## A search over the pressure for a given lattice parameter a of Zr3HfO8 (Pmmm)

Using optB88-vdW in SIESTA 5.4.2, we searched for the pressure at which the lattice parameter a of Zr3HfO8 (Pmmm) equalled 3.597 Å within 0.003 Å. Only 0, 3, 6 and 9 GPa were open to calculation, so the answer had to be chosen from among these values.

A first run was made at 3 GPa. It gave 3.604 Å. The result so far was too high. Since pressure usually shortens the lattice parameters, the next run used 6 GPa, which gave 3.591 Å. Between 3 GPa and 6 GPa there were no further settings to try. The target, 3.597 Å, lay between their results, and both missed it by more than the tolerance. The closest result was 3.591 Å, from 6 GPa. A linear interpolation reached the target at about 4.6 GPa.